We want to find, among 12 carbon vacancies, a crystal with a defect formation energy of 1.383 eV, allowing 0.100 eV either way. The defect formation energy is calculated one candidate after another with PBE in Quantum ESPRESSO. The maximum shift of a host atom of every candidate is already known from earlier calculations, and the values are collected in the following table.

| candidate | crystal structure | defect | max. shift of a host atom (Å) |
|---|---|---|---|
| Hf2Ti3C2N3 | R3m | C vacancy (next to 3 Hf and 3 Ti), cell of 39 atoms | 0.116 |
| TaC | P6_3/mmc | C vacancy, cell of 31 atoms | 0.102 |
| Hf4C3N | Pm-3m | C vacancy, cell of 31 atoms | 0.086 |
| In2CS | R3m | C vacancy, cell of 27 atoms | 0.733 |
| Zr2CN | P-3m1 | C vacancy (site 1 of 2), cell of 35 atoms | 0.127 |
| Si4GeC3 | P-43m | C vacancy, cell of 31 atoms | 0.424 |
| ZrHf2CN2 | I4/mmm | C vacancy, cell of 29 atoms | 0.112 |
| Si5PbC6 | P3m1 | C vacancy (site 1 of 6), cell of 35 atoms | 0.143 |
| Ti3CN2 | P-3m1 | C vacancy, cell of 23 atoms | 0.077 |
| Ta4C3 | R3m | C vacancy (site 1 of 3), cell of 27 atoms | 0.050 |
| TiVCN | R3m | C vacancy, cell of 27 atoms | 0.168 |
| TaNb2WC2 | P3m1 | C vacancy (next to 3 Nb and 3 W), cell of 23 atoms | 0.041 |

For carbon vacancies, earlier results indicate that maximum shift of a host atom and defect formation energy mostly run against each other. A larger maximum shift of a host atom tends to mean a smaller value of defect formation energy, and we let this steer the search.

We start with the C vacancy in Hf4C3N, for which the calculation gives 1.510 eV.

The value lies above the target, so the next candidate should have a larger maximum shift of a host atom. We take the C vacancy in TaC, with 0.102 Å, and obtain 1.631 eV.

Contrary to our rule of thumb, the C vacancy in TaC takes us further from the target. Clearly the maximum shift of a host atom does not decide everything, and the search goes on. Since the result is too high, we choose the C vacancy in Si5PbC6, whose maximum shift of a host atom of 0.143 Å is larger. The calculation gives −2.177 eV.

We are below the target and therefore move to a smaller maximum shift of a host atom. For the C vacancy in ZrHf2CN2, at 0.112 Å, we find 1.694 eV.

Since the result is too high, we choose the C vacancy in Zr2CN, whose maximum shift of a host atom of 0.127 Å is larger. The calculation gives 1.327 eV.

We have therefore found the crystal we were looking for, after five runs in total.